I wanted to find which of 13 crystals that contain indium has a mean nearest-neighbour distance of 2.8615 Å, within 0.0300 Å, calculating the mean nearest-neighbour distance for one candidate at a time with PET-OMat-S in UPET.

Below, each candidate is shown with its mean atomic mass, known in advance.

```
candidate	structure	mean atomic mass (u)
In2SbAs	I2_12_12_1	107
InAgAu2	F222	154
Ba2YInSe5	Cmc2_1	97
Ga3InSb4	Amm2	101
In4CuAg	I422	105
YGa2InN4	Cm	50
InAu	NiAs type	156
InAlN2	Pmn2_1	42
TiInFeCo	F-43m	69
ScAlIn4N6	P3m1	51
Sr2SmIn	Heusler	110
In2NiCu2Pd	P-6m2	87
In4AsN3	Pmm2	72
```

Among crystals that contain indium, earlier results indicate that a higher mean atomic mass usually comes with a larger mean nearest-neighbour distance. This tells me which candidate to try.

1. I started with Ga3InSb4 and obtained 2.7153 Å.
2. The result is below the target. Next came Sr2SmIn, with a higher mean atomic mass of 110 u, which gave 3.6492 Å.
3. A straight line through the last two results puts the target at a mean atomic mass of about 102 u. Of the remaining candidates, In4CuAg comes nearest (105 u), and it gave 2.8859 Å.

That matches the target of 2.8615 Å within the tolerance, so this is the crystal I was after.